To establish the biaxial strain in the (0001) plane that gives SrCaNF (R3m) a volume per atom of 17.217 Å³, within 0.020 Å³, a series of vdW-DF-cx calculations is run in SIESTA. Calculations are available only at -0.5, 0, +0.5 and +1 %.

Starting at 0 %, the calculation gives 16.986 Å³.

So far the result is too low. It is known that stretching a crystal usually gives it more volume. The search therefore moves to +1 %, and the result there is 17.213 Å³.

The value is thus close enough to the target of 17.217 Å³, and the search concludes.